**Matching a required minimum direct gap within crystals of three elements**

For 10 crystals of three elements I look for a minimum direct gap of 4.8 eV, allowing 0.1 eV. The minimum direct gap is calculated in VASP 6.6.1 with r2SCAN+rVV10, one candidate after another.

The following table collects the formation energies of the candidates, taken from earlier calculations.

```
candidate	structure	formation energy (eV/atom)
Sn8TeO7	Cm	-1.152
MgGeO3	P4mm	-2.126
SnHCl2	P2_1/c	-0.668
Zn3GeO4	R3m	-1.456
ZrHfO4	I-4m2	-3.858
Al2TeSe	P3m1	-0.594
Ge2Bi2Se5	P-3m1	-0.308
La2GeBr2	R-3m	-1.867
CoBiS3	C2/m	-0.393
Al2GaSb3	Imm2	-0.213
```

The choice is guided by a trend seen earlier for crystals of three elements. Where the formation energy is higher, the minimum direct gap is mostly smaller.

Zn3GeO4 comes first and gives 1.0 eV. To bring the value up I take MgGeO3, whose formation energy of -2.126 eV/atom is lower. It yields 3.2 eV. That is too low, so I turn to a crystal with a lower formation energy: ZrHfO4, whose formation energy is -3.858 eV/atom. It gives 4.8 eV. This crystal fits 4.8 eV, and it ends the search after three runs.